The strain along [111] under uniaxial stress that gives GaSb (zinc blende) a chosen phonon-limited electron mobility at 300 K across the stress

Here, PBEsol calculations in Quantum ESPRESSO locate the strain along [111] under uniaxial stress that gives GaSb (zinc blende) a phonon-limited electron mobility at 300 K across the stress of 35371.4 cm²/(V s) to within 400.0 cm²/(V s). Mobilities combine HSE06 bands (VASP) with GGA electron–phonon couplings (Quantum ESPRESSO). Runs are possible at 0, +0.75, +1.5 and +2.25 % only.

The search begins at 0 %, which yields 34225.6 cm²/(V s).

The first result, from a setting at the end of the range, lies below the target. The remaining settings all lie on one side, and the search picks +0.75 % from them. This run returns 35549.2 cm²/(V s).

With this result inside the tolerance, the search concludes after two runs.

Between the runs, interpolation gives about +0.649 % for exactly 35371.4 cm²/(V s).